**Which pressure gives YAgO2 (P6_3/mmc) the change in volume per atom I wanted**

I wanted to find the pressure at which YAgO2 (P6_3/mmc) has a change in volume per atom of −7.4 %, give or take 0.5 %, and used PBEsol in CP2K to get there. Keep in mind that I can only compute at 4, 8, 12 and 16 GPa.

First I tried 4 GPa. That gives −3.3 %. With the first run placed at one end of the range of settings and its result too high, all remaining candidates lie on a single side. Among them, 12 GPa comes next, and it gives −8.5 %.

The results at 4 GPa and 12 GPa are on either side of the target, so I picked 8 GPa in between and got −6.1 %. I ended up bracketing −7.4 % between 8 GPa and 12 GPa. These are adjacent settings and neither gets within the tolerance. Of the two, 12 GPa comes closest at −8.5 %, and linear interpolation puts the target at about 10.2 GPa.